## Screening crystals that contain strontium for a set value of maximum zone-centre phonon frequency without LO shift

The goal is a crystal with a maximum zone-centre phonon frequency without LO shift of 761 cm⁻¹, within 20 cm⁻¹, from among 9 crystals that contain strontium. Each candidate is computed separately using WC in SIESTA.

Known values of mean atomic mass for the candidates are listed below.

| candidate | structure | mean atomic mass (u) |
|---|---|---|
| Sr3ZrTi2O9 | P-3m1 | 39.6 |
| BaSrF4 | P4/mmm | 50.2 |
| Sr2AsBr | R-3m | 82.5 |
| Sr2PdO3 | Immm | 54.9 |
| SrS | rock salt | 59.8 |
| Sr3Bi2O8 | R-3m | 62.2 |
| SrSi2 | P4_332 | 47.9 |
| SrIn3 | Cu3Au type | 108.0 |
| SrLi4N2 | I4_1/amd | 20.5 |

In earlier results for crystals that contain strontium, the mean atomic mass and the maximum zone-centre phonon frequency without LO shift mostly move in opposite directions: a higher mean atomic mass comes with a lower maximum zone-centre phonon frequency without LO shift. The search uses this.

The search starts with BaSrF4, which gives 346 cm⁻¹.

This is too low, so a crystal with a lower mean atomic mass is next: SrLi4N2, with 20.5 u. It gives 748 cm⁻¹.

The target was 761 cm⁻¹. This crystal meets it within the tolerance, so the search stops here.